## Setting biaxial strain in its plane for a target band gap in CrGeTe3 (single layer)

Which biaxial strain in its plane gives CrGeTe3 (single layer) a band gap of 0.672 eV? The tolerance is 0.040 eV. Runs with PBE in GPAW settle this. Runs are available only at the following settings: 0, +1, +2 and +4 %.

Run one is at 0 %. It gives 0.371 eV. The first setting tried was the outermost one available. The value it produced was too low. Only one direction is left open. The next run uses +2 % and returns 0.592 eV.

The trend is right but incomplete. The run at +4 %, further along, gives 0.783 eV. The settings +2 % and +4 % are neighbours among those available. The target of 0.672 eV lies between their results. Neither result is within the tolerance. The closer of the two is +2 %, with 0.592 eV. A straight line between the two results reaches the target at about +2.8 %.